**A survey of crystals with the Heusler structure for a chosen elastic constant C11**

The aim is to identify one of 15 crystals with the Heusler structure with an elastic constant C11 of 96.76 GPa, accurate to 10.00 GPa, and PBEsol calculations in Quantum ESPRESSO 7.5 are carried out candidate by candidate. As a starting point, the volume per atom of every candidate is available from earlier calculations, and these values are given in the following table.

```
candidate  volume per atom (Å³)
TiInAg2                    17.5
Ga2IrRu                    13.5
ZrZnCu2                    14.3
LiIn2Pd                    17.2
NbAlCu2                    13.8
LiGa2Ir                    13.6
LiAg2Ge                    15.6
ScAlCu2                    14.3
ScInCu2                    15.7
Ba2AuP                     29.2
LiPd2Sn                    15.3
NaAg2Sb                    20.0
ScAlPd2                    15.6
Li2CuSb                    15.1
V2RuW                      13.6
```

Since earlier results for crystals with the Heusler structure show that those with a larger volume per atom mostly have a lower elastic constant C11, the volume per atom of each candidate offered a guide to where its elastic constant C11 would lie. Beginning with ScAlCu2, one obtains an elastic constant C11 of 166.70 GPa. The value lies above the target, which points to a candidate whose volume per atom is larger. For LiIn2Pd, with 17.2 Å³, the result is 100.52 GPa. As this result meets the target within the tolerance, this crystal is the one being looked for, and the search was complete after two runs.